The share of In replaced by Ga that brings the lattice parameter b of In4SbAs2P (Pmm2) to 8.75 Å ± 0.03 Å is sought, using MACE-MPA-0 in MACE. Runs are possible only at 0, 25, 50, 75 and 100 %.

Starting at 75 % gives 8.33 Å.

Below target, direction unknown. Next run at 25 %: 8.69 Å.

Not far enough yet. A run further on, at 0 %, gives 8.85 Å.

Look at 0 % and 25 %. No other setting lies between them. The target of 8.75 Å falls between their results. But both results miss the tolerance. So the search ends with 25 % as the closest, at 8.69 Å. Drawing a straight line between the two results gives about 16 %.